We look for a crystal among 10 films with (100) faces that contain tin with a surface energy of 0.470 J/m². A deviation of up to 0.020 J/m² is accepted. Each candidate is calculated separately with VASP 6.6.1 at the PBE level. The table below shows the mean nearest-neighbour distance for each candidate. These values come from earlier calculations.

| candidate | crystal structure | film | mean nearest-neighbour distance (Å) |
|---|---|---|---|
| Cu2AgSn(100) | Ama2 | 6.7 Å | 2.6850 |
| SnPb4Te4Se(100) | Imm2 | 6.9 Å | 3.1235 |
| CuAu3Sn4(100) | C2/m | 11.0 Å | 2.6913 |
| La2SnS5(100) | Pbam | 7.9 Å | 2.6855 |
| Ni2CuSn(100) | Ama2 | 8.6 Å | 2.5580 |
| AuSn2(100) | Pbca | 10.6 Å | 2.8233 |
| GeSnO4(100) | Cmmm | 6.5 Å | 1.9110 |
| TiSnPb2O6(100) | I4/m | 11.4 Å | 2.0563 |
| HfSnO4(100) | Cmmm | 13.7 Å | 2.0396 |
| Tl2CdSnTe4(100) | I-42m | 8.7 Å | 2.9864 |

Earlier results for films with (100) faces that contain tin show a trend. Those with a larger mean nearest-neighbour distance mostly have a lower surface energy. We use this to guide the choice.

1. We start with CuAu3Sn4(100). The result is 0.768 J/m².
2. This is too high. So we pick a crystal with a larger mean nearest-neighbour distance: SnPb4Te4Se(100), at 3.1235 Å. It gives 0.383 J/m².
3. A straight line through the last two results puts the target at a mean nearest-neighbour distance of about 3.0258 Å. Of the remaining candidates, Tl2CdSnTe4(100) comes nearest (2.9864 Å). It gives 0.111 J/m².
4. The result for Tl2CdSnTe4(100) does not follow the trend. The mean nearest-neighbour distance is not the only thing that counts. Since the value is too low, we look for a smaller mean nearest-neighbour distance. AuSn2(100) has 2.8233 Å. It gives 0.458 J/m².

The result is close enough to the target. So this crystal is the one we wanted.